**Shear strain between [001] and [010] required for a target mean nearest-neighbour distance in Ag3Sb (Pmm2)**

The aim is to find the shear strain between [001] and [010] at which the mean nearest-neighbour distance of Ag3Sb (Pmm2) reaches 2.920 Å, within 0.002 Å. This is determined from SevenNet-l3i5 calculations in SevenNet 0.13.0. No runs can be made at settings other than 0, +1.5, +3 and +4.5 %.

The search begins at 0 %, which gives 2.968 Å. The first run used the setting at one end of the range. Its value was too high. Only settings on one side are left, so +3 % is next. It gives 2.936 Å. The linear estimate from the last two runs is about +4.5 %. The closest setting that can be run is +4.5 %, and it gives 2.921 Å. The value falls inside the tolerance, which ends the search.

Runs described in this section are collected below in the order they were carried out.

```
strain (%)  mean nearest-neighbour distance (Å)
0                                         2.968
3                                         2.936
4.5                                       2.921
```